### Solution: the share of Te replaced by S needed for a given formation energy of W3MoTe4Se4 (Pm)

The task is to find the share of Te replaced by S at which W3MoTe4Se4 (Pm) has a formation energy of -0.655 eV/atom, to within 0.020 eV/atom. The formation energy is calculated with PBE+D3(BJ) in VASP. Runs are possible at 0, 25, 50, 75 and 100 % and at no other setting.

The first run, at 100 %, gives -0.775 eV/atom. Next comes 75 %, which gives -0.659 eV/atom. It is chosen because the first run, made at the extreme setting, gave a value that was too low, so only settings on the opposite side are left to try. This is within the tolerance of the target, so the search ends here.